Which pressure gives HfSnO4 (P-4m2) a minimum direct gap of 2.15 eV? A deviation of up to 0.01 eV is accepted. The minimum direct gap is calculated with PBEsol+SOC in VASP 6.6.1. r2SCAN was used for the relaxation that preceded these calculations. The choice of setting is limited to 0, 3, 6, 9 and 12 GPa.

A first calculation at 0 GPa gives 2.07 eV. The value from the first run is too low. That run used an extreme setting, so every remaining setting lies on one side. We try 6 GPa next and get 2.23 eV. A linear estimate from the last two points gives about 3.0 GPa. We run the closest available setting, 3 GPa, and get 2.15 eV. The target is 2.15 eV, and this result lies within the tolerance. We stop here.